This section looks for the biaxial strain in the (001) plane that gives CoCuAu2Pd2 (Pm) a mean nearest-neighbour distance of 2.660 Å, allowing a tolerance of 0.001 Å. The calculations were carried out with EAM in LAMMPS. Because the available runs cover just -2, -1, 0, +1 and +2 %, the question can only be answered to the resolution of these settings.

Starting at +1 % gives a value of 2.654 Å.

Since this is too low and a single run gives no direction, a second run followed at -1 %, giving 2.667 Å.

A linear estimate based on the last two runs gives about +0.1 %. The nearest available setting is 0 %, and there the result is 2.660 Å.

As this falls within the tolerance, no further runs were needed.